The aim is a maximum zone-centre phonon frequency without LO shift of 385.31 cm⁻¹ (tolerance 0.70 cm⁻¹) for Al7Ni (I4/mmm), to be reached by adjusting the biaxial strain in the (001) plane. All runs are carried out with LAMMPS at the MEAM level. Only the settings 0, +1.2, +2.4 and +3.6 % can be used for runs.

Starting at 0 %, the calculation yields 389.10 cm⁻¹.

The first run was made at an extreme of the available settings, and the value obtained was too high. Only the settings on one side therefore remain, and +2.4 % is taken next. It gives 380.35 cm⁻¹.

A linear estimate from the last two results places the target near +1.0 %. The closest setting available is +1.2 %, which yields 385.37 cm⁻¹.

The tolerance is met, and no further runs are needed. In all, three runs were made.